# Adjusting pressure to reach a target density in Ni3PdSiGe (Pmma)

For Ni3PdSiGe (Pmma), the pressure is varied until the density comes to 8.739 g/cm³ within 0.010 g/cm³, with each run calculated by r2SCAN in VASP 6.6.1. At present, the calculations can be carried out at 0, 1.5, 3, 4.5 and 6 GPa only.

The first run, at 0 GPa, gives 8.669 g/cm³. The value so far is too low. Because pressure raises the density, the next run uses 3 GPa, which gives 8.803 g/cm³. From the last two runs, a straight line puts the target at about 1.6 GPa. Closest to that is 1.5 GPa, with a result of 8.737 g/cm³. The search is complete after three runs, since the value meets the tolerance.

The table below lists every run described above, in the order in which it was made.

| pressure (GPa) | density (g/cm³) |
|---|---|
| 0 | 8.669 |
| 3 | 8.803 |
| 1.5 | 8.737 |